# A search of crystals of space group P2_1 that contain silicon for a given mean nearest-neighbour distance

Task: find which of 8 crystals of space group P2_1 that contain silicon has a mean nearest-neighbour distance of 2.382 Å, within 0.030 Å. Mean nearest-neighbour distance is calculated one candidate at a time with PBEsol in the unnamed code. Known mean atomic mass for all candidates is listed below.

| candidate | mean atomic mass (u) |
|---|---|
| Re2SiGe | 118 |
| CrCoSi2 | 42 |
| AlCo2Si | 43 |
| Mg2SiSnN4 | 31 |
| Mn2SiGe | 53 |
| HfSiO4 | 45 |
| SiGeO4 | 27 |
| CoPdSi2 | 55 |

Among crystals of space group P2_1 that contain silicon, a higher mean atomic mass has mostly gone with a larger mean nearest-neighbour distance in earlier results. The search uses this to choose candidates.

The search starts with HfSiO4: mean nearest-neighbour distance is 1.723 Å. Re2SiGe follows, chosen for its higher mean atomic mass of 118 u. Result: 2.422 Å. The result is above target. Next is CoPdSi2, with a lower mean atomic mass of 55 u, giving 2.378 Å. That meets the target within the tolerance. This crystal is the one sought, and the search ends here.